The target was a change in volume per atom of 1.7 %, with a tolerance of 0.1 %, and the candidates were 16 tantalum-doped crystals that contain oxygen. Each run used r2SCAN in VASP 6.6.1 and covered a single candidate.

The distance to the site's neighbours of each candidate was already known from earlier calculations and is listed below.

| candidate | crystal structure | defect | mean distance to neighbours (Å) |
|---|---|---|---|
| WMoO6 | P4/nmm | Ta-doped, cell of 32 atoms | 1.93 |
| MgZnMo2O8 | P2 | Ta-doped, cell of 24 atoms | 1.92 |
| BaSrTi2O6 | Amm2 | Ta-doped, cell of 30 atoms | 1.99 |
| HfWO4 | Cmmm | Ta-doped, cell of 24 atoms | 2.02 |
| W3MoO12 | Pmm2 | Ta-doped, cell of 32 atoms | 1.93 |
| Re3MoO12 | Pmmm | Ta-doped, cell of 32 atoms | 1.96 |
| YVO4 | I4_1/a | Ta-doped, cell of 24 atoms | 1.87 |
| BiFeO3 | R3c | Ta-doped, cell of 40 atoms | 2.03 |
| HfWO5 | Cc | Ta-doped, cell of 28 atoms | 2.01 |
| Ba2TiSnO6 | Fm-3m | Ta-doped, cell of 40 atoms | 2.02 |
| ThGeO4 | I4_1/amd | Ta-doped, cell of 36 atoms | 2.24 |
| Zr3HfO8 | I-42m | Ta-doped, cell of 48 atoms | 2.00 |
| LiNbO3 | R-3 | Ta-doped, cell of 40 atoms | 2.01 |
| SiGeO4 | Cmmm | Ta-doped, cell of 24 atoms | 1.99 |
| Ba2HfO4 | I4/mmm | Ta-doped, cell of 35 atoms | 2.03 |
| Ba2ZrTiO6 | Fm-3m | Ta-doped, cell of 40 atoms | 2.02 |

Earlier data on tantalum-doped crystals that contain oxygen showed a larger distance to the site's neighbours mostly paired with a smaller change in volume per atom. The next candidate was chosen with this in mind.

We began with Ta-doped LiNbO3 and obtained 0.1 %. The last value fell short of the target, so Ta-doped W3MoO12, with its smaller distance to the site's neighbours of 1.93 Å, was calculated next, giving 0.9 %. The value lay below the target, so the search moved to a smaller distance to the site's neighbours. For Ta-doped YVO4, with 1.87 Å, the calculation gave 1.6 %. The value was close enough to 1.7 %, and the search stopped with this crystal.